## Finding a target minimum direct gap among crystals of space group P3m1

Which of these 11 crystals of space group P3m1 reaches a minimum direct gap of 1.200 eV within 0.080 eV? Running them in turn with PBE in FLEUR MaX-R8.1. Geometry came from an earlier relaxation with PBEsol, not with the method used here. Mean atomic mass is already known for every candidate. Listed below.

```
candidate,mean atomic mass (u)
GaInAsP,73
MgZn6HgS8,55
ZnBeSe2,58
Mg2TeS,52
GaIn2P3,65
Mg3Te2S,60
MgCdSe2,74
Si5GeC6,24
Zn6TeSeS4,61
ScInBN3,35
Zn4SeS3,55
```

We pick using a trend seen before in crystals of space group P3m1. Those with a higher mean atomic mass mostly have a smaller minimum direct gap. The trend is not assumed beyond crystals of space group P3m1.

1. Started with GaIn2P3. Got 0.614 eV.
2. This is below the target, so a crystal with a lower mean atomic mass is next: MgZn6HgS8, with 55 u. It gives 1.199 eV.

So this crystal meets the target of 1.200 eV. Search finished after two runs.